**A search of crystals that contain niobium for a target formation energy**

We wish to identify which of 12 crystals that contain niobium comes within 0.0600 eV/atom of a formation energy of −0.6727 eV/atom. Each candidate is calculated separately in the unnamed code with r2SCAN. The table below gives the mean atomic mass of each candidate, which is known in advance.

```json
[
  {"candidate": "TiTaNbRu3", "structure": "P4mm", "mean atomic mass (u)": 104},
  {"candidate": "NbAlRhRu", "structure": "P4mm", "mean atomic mass (u)": 81},
  {"candidate": "TiNbC2", "structure": "R-3m", "mean atomic mass (u)": 41},
  {"candidate": "NaNbO3", "structure": "C2/c", "mean atomic mass (u)": 33},
  {"candidate": "Nb2Al3Ir", "structure": "P6_3/mmc", "mean atomic mass (u)": 76},
  {"candidate": "Nb2Se5", "structure": "C2/m", "mean atomic mass (u)": 83},
  {"candidate": "LiNbAgSbO6", "structure": "R3", "mean atomic mass (u)": 43},
  {"candidate": "NaNbSe3", "structure": "R3c", "mean atomic mass (u)": 71},
  {"candidate": "Hf2Ti2NbC4N", "structure": "Imm2", "mean atomic mass (u)": 61},
  {"candidate": "TiNb2N3", "structure": "Cmcm", "mean atomic mass (u)": 46},
  {"candidate": "HfNbC2", "structure": "I4_1/amd", "mean atomic mass (u)": 74},
  {"candidate": "NbAlC", "structure": "P4/nmm", "mean atomic mass (u)": 44}
]
```

Among crystals that contain niobium, a higher mean atomic mass has mostly gone together with a higher formation energy in earlier results. This helps us decide which candidate to try next. A first calculation is made for NaNbO3. The result is −2.6785 eV/atom. This is too low, so we next choose a crystal with a higher mean atomic mass: Nb2Se5, whose mean atomic mass is 83 u. It gives −0.5490 eV/atom. If we draw a straight line through the last two results, we expect the target near a mean atomic mass of 80 u. The closest remaining crystal is NbAlRhRu (81 u), which yields −0.6855 eV/atom. This meets the target: NbAlRhRu gives −0.6855 eV/atom. The search required three runs.